## Search over strain along [0001] under uniaxial stress for a target density in CeAuSn (P6_3mc)

Using GPAW with PBEsol, runs for CeAuSn (P6_3mc) at different values of strain along [0001] under uniaxial stress are made until the density comes within 0.010 g/cm³ of 10.557 g/cm³. Of all possible settings, only -1, 0, +1 and +2 % can be used in a run.

The search starts at 0 %, which gives 10.526 g/cm³. Current result is too low, and stretching a crystal usually lowers its density. That points to -1 %, which comes out at 10.580 g/cm³. No setting meets the tolerance. -1 % and 0 % are neighbours and bracket 10.557 g/cm³, yet both miss. The nearer one is -1 %, with 10.580 g/cm³. Linear interpolation puts the target at roughly -0.6 %.